Density as a selection criterion for crystals that contain nitrogen

A crystal is sought among 14 crystals that contain nitrogen whose density lies within 0.40 g/cm³ of 8.64 g/cm³. The candidates are calculated in turn with rSCAN, run in VASP. The mean atomic mass of each candidate is known beforehand. The values are:

```
candidate   structure  mean atomic mass (u)
Hf3Ge3N8         R-3m                  61.8
Nb3CN2           C2/m                  53.1
ScIn2N3          P3m1                  52.8
YSc2N3          P-3m1                  36.8
TiN         rock salt                  30.9
ScAlGaInN4         Pm                  39.1
Nb2CN           P-3m1                  53.0
TiWN2            Pmm2                  64.9
WN          NiAs type                  98.9
Hf7NbN8          C2/m                  90.9
NbMoN2       P6_3/mmc                  54.2
Al4SbAsN2       P-42m                  41.6
Ta3NbN4O4          Cm                  63.0
Ti2N2O         Cmc2_1                  27.9
```

Among crystals that contain nitrogen, earlier results show a common trend: the higher the mean atomic mass, the higher the density, in most cases. This trend directs the search.

The calculation for Nb2CN, the first candidate, gives a density of 8.08 g/cm³. A candidate with a higher mean atomic mass should bring the value up. The next one is NbMoN2, whose mean atomic mass is 54.2 u, and it gives 8.61 g/cm³. Since this value is within the tolerance of the target, the crystal is the one sought, found after two runs.